At which share of Ir replaced by Pd does Co3Ir2 (R-3m) have a lattice parameter c of 10.454 Å? A deviation of up to 0.020 Å is accepted. The search uses SevenNet-0 calculations run in SevenNet. The set of accessible settings is limited to 0, 25, 50, 75 and 100 %.

The first setting is 50 %. It yields 10.565 Å. The result lies above the target. The direction of change is not yet known. A second run follows at 0 %. It gives 10.414 Å. One result is above the target and one below, at 0 % and 50 %. The next setting, 25 %, lies between them. It gives 10.499 Å. The settings 0 % and 25 % are neighbours in the range. The target of 10.454 Å lies between their results. Neither result is within the tolerance. The closer one is 0 %, with 10.414 Å. A straight line between the two results reaches the target at about 12 %.